This section searches 12 crystals of space group Pmm2 for a band gap of 3.12 eV, within 0.10 eV. Calculations are done individually with GPAW, using PBE0@PBE. The input structures were relaxed with PBE+D3(BJ) prior to this work.

The table below gives the mean atomic mass for each candidate.

```
candidate,mean atomic mass (u)
AlB3PN3,17
WMo3S8,61
In2BrClO2,63
GeC3,27
AlGaIn2N4,48
AlB3N4,14
AlGaB2N4,22
AgAuICl,117
ZnSn3O4,61
GaB3AsN3,27
W3MoTe4Se4,123
ZnSn5O6,63
```

Earlier results show that band gaps of crystals of space group Pmm2 mostly fall as their mean atomic masses rise. The choice of candidates follows this.

1. First run: AlB3N4, with a band gap of 4.65 eV.
2. The result exceeds the target. The next candidate has a higher mean atomic mass: WMo3S8 (61 u), which gives 1.92 eV.
3. Fitting a straight line to the last two points, the target corresponds to a mean atomic mass near 40 u. AlGaIn2N4, at 48 u, is the nearest candidate left and yields 1.94 eV.
4. Too low. Moving to a lower mean atomic mass, the next run is AlB3PN3 (mean atomic mass 17 u), with a result of 3.07 eV.

With this result the target of 3.12 eV is met. This is the crystal sought.